Goal: find which of 14 crystals that contain potassium comes to a maximum zone-centre phonon frequency without LO shift of 502.76 cm⁻¹, within 40.00 cm⁻¹. I ran PBEsol in VASP, one candidate after another.

For each candidate, the mean nearest-neighbour distance from earlier calculations is as follows.

| candidate | structure | mean nearest-neighbour distance (Å) |
|---|---|---|
| KNbO3 | cubic perovskite | 2.158 |
| KHBr2 | I4/mcm | 2.130 |
| KHfPBr2 | P-6m2 | 2.706 |
| KMg4As2P | P4/mmm | 2.755 |
| KNa2LiO2 | I4mm | 2.122 |
| K4TiSe4 | P-43m | 2.782 |
| KCd2BO3F2 | R32 | 1.882 |
| KS | P-62m | 2.640 |
| Rb2KNbO8 | I-42m | 1.849 |
| KSeCN | Pbcm | 1.774 |
| KBr | zinc blende | 3.169 |
| K4CdP2 | R-3m | 2.893 |
| KZn4As3 | P4/mmm | 2.635 |
| K2SnI6 | Fm-3m | 3.120 |

Earlier results for crystals that contain potassium show that those with a larger mean nearest-neighbour distance mostly have a lower maximum zone-centre phonon frequency without LO shift. I used this to guide the choice.

I started with K4CdP2, which gives 344.35 cm⁻¹. Since the result is below the target, I picked KMg4As2P, with a smaller mean nearest-neighbour distance of 2.755 Å. Its result is 319.91 cm⁻¹. The result for KMg4As2P moved away from the target, against the rule of thumb, so mean nearest-neighbour distance is not all that counts. I continued the search. To bring the value up I chose KZn4As3, with a smaller mean nearest-neighbour distance (2.635 Å). It gives 228.48 cm⁻¹. For KZn4As3 the value went the wrong way despite its mean nearest-neighbour distance. The rule of thumb does not hold every time, and I carried on. Since the result is below the target, I picked KNbO3, with a smaller mean nearest-neighbour distance of 2.158 Å. Its result is 487.04 cm⁻¹. This is the crystal I was looking for, so the search ends here.